The question is at which shear strain between [110] and [001] the minimum direct gap of BeTe (zinc blende) equals 3.54 eV, to within 0.04 eV. It is answered by LDA calculations carried out in VASP 6.6.1. Runs are available only at the following settings: 0, +2.25, +4.5 and +6.75 %.

The first run is made at +4.5 % and gives 3.06 eV.

The value is too low, and the direction of change is not yet known. A second run at 0 % gives 3.56 eV.

This value lies within the tolerance around the target of 3.54 eV, so the search stops here.